### Finding a wanted Young's modulus among crystals of three elements

This search asks which of 11 crystals of three elements has a Young's modulus of 115 GPa to within 10 GPa. Candidates are calculated one by one with N12, using VASP. From earlier calculations, the candidates have the following mean nearest-neighbour distances.

| candidate | structure | mean nearest-neighbour distance (Å) |
|---|---|---|
| BeCu3S4 | P-43m | 2.1244 |
| MgHgTe2 | I-42d | 2.7939 |
| BaGeO3 | cubic perovskite | 2.1106 |
| Al3SbAs2 | Imm2 | 2.4693 |
| BaTiO3 | cubic perovskite | 2.1467 |
| LuAuO2 | P6_3/mmc | 2.0714 |
| Al3As2P | Imm2 | 2.3746 |
| MgSiO3 | R3c | 1.7880 |
| BaSiO3 | cubic perovskite | 2.0348 |
| BaTiO3 | R3m | 2.0369 |
| InCuSe2 | P3m1 | 2.4722 |

Among crystals of three elements, a larger mean nearest-neighbour distance has in earlier results mostly gone with a lower Young's modulus, and we use this to pick the next candidate. The search begins with BaTiO3 (cubic perovskite). Its calculated Young's modulus is 284 GPa. This is too high, so we go to a crystal with a larger mean nearest-neighbour distance: InCuSe2, whose mean nearest-neighbour distance is 2.4722 Å. It gives 50 GPa. A linear estimate from the last two results places the target near a mean nearest-neighbour distance of 2.3818 Å. The closest remaining candidate is Al3As2P, with 2.3746 Å. It gives 115 GPa. This crystal meets the target of 115 GPa, so the search stops after three runs.